# Tuning the density of states near the Fermi level of AuRuGe2 (Pmn2_1) through the biaxial strain in the (100) plane

To find the biaxial strain in the (100) plane at which AuRuGe2 (Pmn2_1) attains a density of states near the Fermi level of 0.247 states/eV per atom, within 0.009 states/eV per atom, we performed a series of PBE calculations with VASP. The geometries underlying these results were relaxed with PBEsol in a preceding step. Since runs are possible only at -2, -1, 0, +1 and +2 %, the answer is restricted to these values.

The first calculation, at 0 %, gives 0.325 states/eV per atom.

The value is above the target, but a single point cannot reveal which way to move, so a further calculation at -2 % was performed. It gives 0.249 states/eV per atom. The result is thus within the tolerance, and the search concluded after two runs in total.